## Finding the pressure at which HfRh3 (Cu3Au type) reaches a target volume per atom

The goal is to find the pressure that brings the volume per atom of HfRh3 (Cu3Au type) to 14.24 Å³, with a tolerance of 0.03 Å³. Each run is an SCAN calculation in VASP. You can only run the calculation at the following settings: 0, 4, 8 and 12 GPa.

We start at 0 GPa and get 14.66 Å³. So far the value is too high. Since pressure lowers the volume per atom, the next run uses 4 GPa, which gives 14.44 Å³. The linear estimate from the last two runs is about 7.6 GPa. Of the available settings, 8 GPa is nearest. It gives 14.24 Å³. That is close enough to the target of 14.24 Å³, and we stop after three runs.

For reference, the following table collects every run from this section in the order they were done.

| pressure (GPa) | volume per atom (Å³) |
|---|---|
| 0 | 14.66 |
| 4 | 14.44 |
| 8 | 14.24 |